## Finding the pressure that gives GaB5P3N3 (P3m1) a chosen density

At what pressure does the density of GaB5P3N3 (P3m1) come to 3.862 g/cm³, within 0.006 g/cm³? I answered this with LDA calculations in CP2K. In practice, runs were possible at the following settings and no others: 0, 1.5, 3 and 4.5 GPa.

At 0 GPa, the first calculation gives 3.776 g/cm³. It is known that pressure raises the density. As the result up to this point was too low, this pointed towards 3 GPa, which gave 3.863 g/cm³. The result is within the tolerance of the target, so the search finished after two runs.